# Selection of a crystal with a target ionisation energy from single layers

Calculations with PBE0@PBE in GPAW are used to identify which of 11 single layers has an ionisation energy of 5.62 eV, within 0.08 eV. The candidates are treated one at a time. All values refer to crystal structures that had been relaxed with r2SCAN+D3(BJ) in an earlier step. For each candidate, the band gap has been obtained in earlier calculations. These values are as follows.

```
candidate   band gap (eV)
Pd3P2S8               3.7
HfS3                  2.7
In2Te5                2.4
GeP                   3.1
AlSe                  3.0
AlCl3                 7.9
InSe                  3.0
ZrIN                  3.3
GaSe                  3.6
Hf2SeS3               2.5
Bi2Sb2Te5S            1.7
```

Among single layers, a larger band gap has mostly gone with a higher ionisation energy in earlier results, and the search makes use of this.

Starting with HfS3, the calculation gives an ionisation energy of 6.83 eV. With the value too high, Bi2Sb2Te5S is chosen next for its smaller band gap of 1.7 eV. Its result is 5.61 eV. For Bi2Sb2Te5S, the value of 5.61 eV falls within the tolerance, which concludes the search after two runs.